We search among 10 point defects in crystals that contain aluminium for one with a maximum gap near the Fermi level of 2.900 eV. A difference of 0.040 eV is allowed. Each candidate is calculated in turn with PBEsol in GPAW.

Below is the distance to the site's neighbours of each candidate, as found in earlier calculations.

```
candidate  crystal structure                                                                 defect  mean distance to neighbours (Å)
GaAlSb2                  R3m                                             Cd-doped, cell of 28 atoms                           2.7408
AlN                 wurtzite                                                                 25% Zn                           1.9764
AlSb                wurtzite  Te-doped, −0.75% biaxial strain in the (0001) plane, cell of 36 atoms                           2.7341
Al5GaAs6                Pmm2                                              S-doped, cell of 24 atoms                           2.4529
Ga3AlAs4               P-43m                                             Sn-doped, cell of 32 atoms                           2.6424
Al4AsP3                  R3m                                             Ge-doped, cell of 32 atoms                           2.4495
Al3Ga4As7                R3m                                             Pb-doped, cell of 42 atoms                           2.7312
AlGa2As3              Cmc2_1                                             Si-doped, cell of 24 atoms                           2.4179
ScAlCu2O4               P2/m                                                               12.5% Cd                           2.1106
Al5As3P2                 R3m                                             Sn-doped, cell of 30 atoms                           2.5992
```

We choose the next candidate with a rule from earlier results. For point defects in crystals that contain aluminium, the maximum gap near the Fermi level is mostly smaller when the distance to the site's neighbours is larger.

The search begins with Si-doped AlGa2As3, which gives 0.648 eV.

The value is below the target. Next comes AlN with 25% Zn, whose distance to the site's neighbours is smaller at 1.9764 Å. The result is 2.885 eV.

The result is close enough to 2.900 eV, and the search stops here.